## Pressure and the product of resistivity and mean free path of NbSiAs (P4/nmm)

Calculations with PBEsol in the unnamed code are used to locate the pressure at which the product of resistivity and mean free path of NbSiAs (P4/nmm) equals 45.0 ×10⁻¹⁶ Ω m² to within 0.4 ×10⁻¹⁶ Ω m². Runs are available only at 0, 2, 4 and 6 GPa.

The search starts at 0 GPa, where the value is 49.2 ×10⁻¹⁶ Ω m². The starting run, at the edge of the range, returned a value above the target. This leaves settings on a single side. The run with 4 GPa follows and yields 43.8 ×10⁻¹⁶ Ω m². Between 0 GPa and 4 GPa lies the target, so 2 GPa is run and gives 45.1 ×10⁻¹⁶ Ω m². This is within the tolerance, and the search ends. Interpolation gives about 2.15 GPa as the setting for exactly 45.0 ×10⁻¹⁶ Ω m².